The task is to find the share of Ir replaced by Rh that brings the entropy at 298 K of AlIr (CsCl type) to 25.5 J/(K·mol of atoms), within 0.1 J/(K·mol of atoms). Each run uses PBEsol in VASP. Only the settings 0, 25, 50, 75 and 100 % are available for this search.

A first run at 100 % returns 24.9 J/(K·mol of atoms).

The opening run takes the outermost setting and falls short of the target. No setting lies further out, so the next candidate is 75 %. It gives 25.5 J/(K·mol of atoms).

The value falls within the tolerance of the target, which ends the search.